Which biaxial strain in the (010) plane gives TaWN2 (Pmm2) a maximum zone-centre phonon frequency without LO shift of 537.08 cm⁻¹ within 3.00 cm⁻¹? Runs with PET-OMat-S in UPET 0.3.1 answer this. Calculations can be run at 0, +1, +2 and +3 % and at no other settings.

At 0 %: 591.47 cm⁻¹. +1 % is tried next, as the first run, made at the outermost setting, came out too high and left settings on one side only. Result: 573.02 cm⁻¹. The last two runs, joined by a straight line, put the target near +2.9 %. At +3 %, the closest setting available: 539.08 cm⁻¹. This meets the target: 539.08 cm⁻¹ at +3 %, reached in three runs.